Screening crystals that contain zinc for a target effective hole mass

The search covers 11 crystals that contain zinc, looking for one with an effective hole mass of 0.596 mₑ, within 0.010 mₑ. Each candidate is calculated separately with GLLB-SC in GPAW. The structures themselves come from an earlier relaxation with PBEsol. The table shows the minimum direct gap for every candidate, taken from earlier calculations.

```
candidate   structure  minimum direct gap (eV)
Zn3Te2Se        I-4m2                      1.9
BaZn2P2         P-3m1                      1.3
CdZnS2         P6_3mc                      2.7
ZnHgSeS           R3m                      1.0
ZnCd3Te4         P3m1                      1.4
ZnBeS2           P3m1                      5.1
Zn3BeS4          P3m1                      4.3
Zn3CdO4         P-43m                      1.7
ZnCd2HgS4       P-4m2                      1.8
Zn3CdSe3S         R3m                      2.2
Zn5PbTe5Se       P3m1                      0.8
```

Among crystals that contain zinc, a larger minimum direct gap has mostly gone with a larger effective hole mass in earlier results, and the search uses this to pick candidates.

Calculated first, Zn3CdO4 yields an effective hole mass of 0.560 mₑ. The result is too low. Aiming higher, we pick a candidate with a larger minimum direct gap, namely Zn3Te2Se with 1.9 eV, and obtain 0.239 mₑ. Here the rule of thumb fails: Zn3Te2Se takes the result away from the target. Clearly the minimum direct gap is not the whole story, and the search goes on. Since the result is too low, the search turns to ZnBeS2, whose minimum direct gap is larger at 5.1 eV. Its result is 0.596 mₑ. This crystal meets the target, and the search stops here.